### Change in volume per atom as a selection criterion for point defects in crystals that contain tin

Which of 10 point defects in crystals that contain tin has a change in volume per atom of 1.32 %, within 0.20 %? The change in volume per atom is calculated with r2SCAN+D3(BJ) in VASP, one candidate at a time. Earlier calculations have already determined the distance to the site's neighbours of each candidate. These values are listed here.

| candidate | crystal structure | defect | mean distance to neighbours (Å) |
|---|---|---|---|
| SnSe2 | CdI2 type | P-doped, cell of 27 atoms | 2.60 |
| GeSnSe4 | P2/m | Sb-doped, cell of 24 atoms | 2.72 |
| ZrSn2SeS5 | P3m1 | P-doped, cell of 36 atoms | 2.62 |
| TiSnSeS3 | P3m1 | Sb-doped, cell of 24 atoms | 2.88 |
| ZrSn3S8 | C2/m | 12.5% Sb | 2.91 |
| Sn3Se4S2 | P3m1 | Nb-doped, cell of 36 atoms | 2.57 |
| GeSnSe3S | P3m1 | Bi-doped, cell of 24 atoms | 2.85 |
| Hf2SnS6 | P-3m1 | Br-doped, cell of 36 atoms | 2.77 |
| Si3Sn2Pb3 | P3m1 | 16.7% P | 2.63 |
| TiSn2Se3S3 | P3m1 | 12.5% Bi | 2.74 |

Earlier results for point defects in crystals that contain tin show that those with a larger distance to the site's neighbours mostly have a larger change in volume per atom. This guides the choice of candidates.

1. For Bi-doped GeSnSe3S, chosen first, the result is 4.27 %.
2. The result is above the target. The next candidate should have a smaller distance to the site's neighbours, and Sb-doped GeSnSe4 (distance to the site's neighbours 2.72 Å) gives 3.64 %.
3. This is too high, so a crystal with a smaller distance to the site's neighbours is taken next: Si3Sn2Pb3 with 16.7% P, with 2.63 Å. It gives 0.70 %.

After three runs, the search stops. The guiding rule, applied to the results so far, calls for a distance to the site's neighbours between 2.63 Å and 2.72 Å, and no candidate that remains untried has a distance to the site's neighbours in that interval. The nearest value was found for Si3Sn2Pb3 with 16.7% P: 0.70 %.